## Finding the biaxial strain in the (001) plane that gives Ti2Pt2SiGe (P-4m2) a target in-plane stress

The study seeks the biaxial strain in the (001) plane at which Ti2Pt2SiGe (P-4m2) has an in-plane stress of 2.91 GPa, within 0.30 GPa. We run PBE in VASP to find it. Runs are available at -1.6, -0.8, +0.8 and +1.6 % and at no other setting.

Our first run uses -1.6 % and returns -3.02 GPa. With the value too low, the study turns to the side that the physics favours, because more stretching needs more tensile stress. It runs +0.8 % and obtains 1.47 GPa. From the last two runs, a linear estimate puts the target at about +1.57 %. The run at +1.6 %, the nearest available setting, returns 2.92 GPa. That meets the target of 2.91 GPa: +1.6 % gives 2.92 GPa, and the search ends after three runs.